Task: find the thickness of a film with (111) faces at which Mg2Ge (antifluorite) has a minimum direct gap of 1.055 eV, within 0.010 eV. The runs use r2SCAN in VASP. Runs are possible only at 3.7, 7.4, 11 and 14.7 Å.

We begin at 7.4 Å and get 1.220 eV. This is above the target. With only one run, the direction is unclear. So we also run at 14.7 Å. The result is 1.312 eV. This moved away from the target. So we go to the other side, to 3.7 Å. The result is 1.050 eV. The result is close enough to 1.055 eV. The search ends after three runs.